Finding the biaxial strain in the (001) plane that gives FeB (Pnma) a chosen volume per atom

Using MACE with MACE-MPA-0, we search for the biaxial strain in the (001) plane at which FeB (Pnma) reaches a volume per atom of 7.95 Å³, within 0.02 Å³. Calculations are available only at the following settings: -2, -1, 0, +1 and +2 %.

The first run, at 0 %, gives 7.81 Å³. The value so far is too low. Since stretching a crystal usually gives it more volume, the next setting should lie on the side this indicates, so we try +2 %. It gives 8.01 Å³.

Taking the last two runs and joining them with a straight line, we expect the target at roughly +1.4 %. The closest available setting, +1 %, gives 7.91 Å³. Since +1 % and +2 % are adjacent settings and their results bracket 7.95 Å³ without either being close enough, no setting satisfies the target. The best we can do is +1 %, which gives 7.91 Å³. A straight line through the two results crosses the target near +1.4 %.